The aim is to find, among 9 crystals of space group R-3, one with a density of states near the Fermi level of 0.371 states/eV per atom (tolerance 0.030 states/eV per atom). Candidates are calculated one by one using PBE in Quantum ESPRESSO. Geometry relaxation was done separately with PBEsol, and the resulting structures were used as they stood. The table below gives the known mean atomic mass for every candidate.

```
candidate   mean atomic mass (u)
Li2TaNbSe6                 76.16
Li2NbBiSe6                 78.96
La2TiFeO6                  47.75
Ba2LaIrO6                  70.18
LiPtF6                     39.50
AlRuBi2O6                  64.20
LiIrF6                     39.14
Ge                         72.63
La2MgBiO6                  60.71
```

Earlier results for crystals of space group R-3 show that those with a higher mean atomic mass mostly have a lower density of states near the Fermi level, and this guided the choice of candidates.

First candidate: AlRuBi2O6, 0.434 states/eV per atom. To bring the value down, a candidate with a higher mean atomic mass is needed. Ba2LaIrO6, whose mean atomic mass is 70.18 u, gives 0.353 states/eV per atom. This crystal meets the target within the tolerance, and the search finished after two runs.